How the strain along [0001] under uniaxial stress sets the maximum zone-centre phonon frequency without LO shift of ZrTa2C3 (P-3m1)

Our aim is a maximum zone-centre phonon frequency without LO shift of 649.23 cm⁻¹ for ZrTa2C3 (P-3m1), within 0.60 cm⁻¹, by choosing the strain along [0001] under uniaxial stress. We find the right setting through PBEsol calculations done with the unnamed plane-wave code. We are restricted here to a fixed set of settings, namely 0, +0.8, +1.6 and +2.4 %.

We begin at 0 %, which gives 661.69 cm⁻¹. Too high at the first, end-of-range setting. That leaves settings on one side only. The next, +0.8 %, gives 657.96 cm⁻¹. If we draw a straight line through the last two results, it meets the target near +2.67 %. We therefore run at +2.4 %, the closest available setting, and obtain 649.33 cm⁻¹. This value is close enough to the target, so the search is finished.